Which of 10 single layers has an electron affinity of 3.691 eV, within 0.100 eV? To answer this, we calculate the electron affinity with HSE06@PBE in GPAW 26.7.0, one candidate at a time. The crystal structures were relaxed beforehand with PBE+D3(BJ), a different method from the one used for these values. For each candidate, the band gap is known from earlier calculations:

```
candidate    band gap (eV)
LaIO                 5.343
Hf2Se3S              1.399
AlGaIn2Se6           1.920
Re3Te2Se2Br          1.288
BiSbI6               2.930
ZrSn2S6              1.888
HfPtS4               1.536
Li2TeO3              5.287
SnP2S6               2.239
LiIO4                4.672
```

The choice is guided by earlier results for single layers. In these, a larger band gap mostly comes with a smaller electron affinity.

First we calculate ZrSn2S6 and obtain 5.309 eV. This is too high, so a crystal with a larger band gap comes next: BiSbI6, with 2.930 eV. It gives 3.663 eV. Since the result lies within the tolerance of the target, this is the crystal we were searching for.